Finding a chosen density among crystals that contain antimony

This entry searches 8 crystals that contain antimony for one with a density of 6.99 g/cm³, within 0.10 g/cm³. Each candidate is calculated in turn with r2SCAN in the unnamed code.

The table below gives the known mean atomic mass for each candidate.

\begin{tabular}{lr}
\hline
candidate & mean atomic mass (u) \\
\hline
GaAlSb2 (C222) & 85.06 \\
MnRhSb (half-Heusler) & 93.20 \\
RbSbF6 (R-3) & 40.15 \\
AlIn2Sb2As (Imm2) & 95.84 \\
Sb3Te2 (R-3m) & 124.10 \\
GaBSb2 (P3m1) & 81.01 \\
In2BSb3 (P-3m1) & 100.95 \\
K2AgSbCl6 (Fm-3m) & 52.05 \\
\hline
\end{tabular}

Earlier results for crystals that contain antimony show that those with a higher mean atomic mass mostly have a higher density, which helps guide the choice.

1. First up is GaBSb2, with a result of 5.80 g/cm³.
2. Since the result is below the target, a crystal with a higher mean atomic mass comes next. In2BSb3, at 100.95 u, gives 6.93 g/cm³.

That matches 6.99 g/cm³ within the tolerance, so this crystal is the one sought, found after two runs.